Which of the films that contain bromine has the wanted electron affinity

Search among 13 films that contain bromine for an electron affinity of 1.95 eV, tolerance 0.10 eV. Each candidate run separately with PBEsol in GPAW 26.7.0. Below is the mean nearest-neighbour distance for every candidate, taken from earlier calculations.

| candidate | crystal structure | film | mean nearest-neighbour distance (Å) |
|---|---|---|---|
| CaCdAsBr(11-20) | P-6m2 | 7.2 Å | 2.69 |
| Na2Ag5Br7(110) | – | 14 Å, Na at the surface | 2.81 |
| CsPbBr3(010) | Pnma | 9.1 Å | 2.96 |
| Cs2RbBr3(001) | – | 10 Å, Cs at the surface | 3.42 |
| Na2BrCl(110) | P4/mmm | 11.5 Å | 2.83 |
| BaBr2(001) | Pnma | 14.8 Å | 3.20 |
| TlSbPBr(11-20) | R3m | 7.9 Å | 2.72 |
| RbZnBr3(10-10) | P6_3/mmc | 6.4 Å | 2.75 |
| PbBrF(100) | P4/nmm | 10.4 Å | 2.61 |
| CuAgBr2(11-20) | R3m | 8.1 Å | 2.44 |
| NaBr(110) | rock salt | 12.5 Å | 2.89 |
| RbAg2Br3(001) | – | 10 Å, Ag at the surface | 2.92 |
| Cs3I2Br(110) | P4/mmm | 9.4 Å | 3.74 |

Among films that contain bromine, earlier results link a larger mean nearest-neighbour distance to a smaller electron affinity in most cases. The choice follows this.

CuAgBr2(11-20) first. Result: 4.31 eV.

Over target, so larger mean nearest-neighbour distance next. Candidate CsPbBr3(010), mean nearest-neighbour distance 2.96 Å. Result: 2.75 eV.

Linear estimate: mean nearest-neighbour distance near 3.23 Å. Nearest remaining candidate is BaBr2(001), at 3.20 Å. Got 1.90 eV.

The crystal we looked for is found. The search ends.